# Searching among films that contain arsenic for a given ionisation energy

The aim is to identify, among 9 films that contain arsenic, one with an ionisation energy of 5.20 eV within 0.04 eV, and to this end the candidates are calculated one at a time with r2SCAN in VASP. Earlier calculations have already provided the mean nearest-neighbour distance for every candidate, and these values are collected below.

```
candidate,crystal structure,film,mean nearest-neighbour distance (Å)
Al2AsP(110),Pmn2_1,13.6 Å,2.36
AlAs(001),Pa-3,7.0 Å,2.41
Al5AsP4(100),Imm2,7.8 Å,2.34
In5Sb2As3(100),I-4m2,8.9 Å,2.69
GaAs(110),zinc blende,12.1 Å,2.44
LaAs(001),rock salt,12.4 Å,3.03
AlGa4As5(11-20),R3m,4.0 Å,2.39
Ga2InSbAs2(11-20),P3m1,4.3 Å,2.48
Al2GaAs3(11-20),P3m1,4.0 Å,2.39
```

The choice of candidates is guided by earlier results for films that contain arsenic, in which the ionisation energy is mostly lower where the mean nearest-neighbour distance is larger.

The search begins with Al5AsP4(100), whose ionisation energy comes out as 5.95 eV.

Since this is too high, a crystal with a larger mean nearest-neighbour distance is taken next: In5Sb2As3(100), with a mean nearest-neighbour distance of 2.69 Å, which gives 4.83 eV.

This falls short of the target, and the search therefore turns to a crystal with a smaller mean nearest-neighbour distance, namely Ga2InSbAs2(11-20) (2.48 Å). Its result is 5.34 eV.

After three runs, the search ends without a match. Taken together with the rule that guided the selection, the results so far place the wanted crystal at a mean nearest-neighbour distance between 2.48 Å and 2.69 Å, yet none of the candidates still untried falls within that interval. The closest result obtained was that of Ga2InSbAs2(11-20), at 5.34 eV.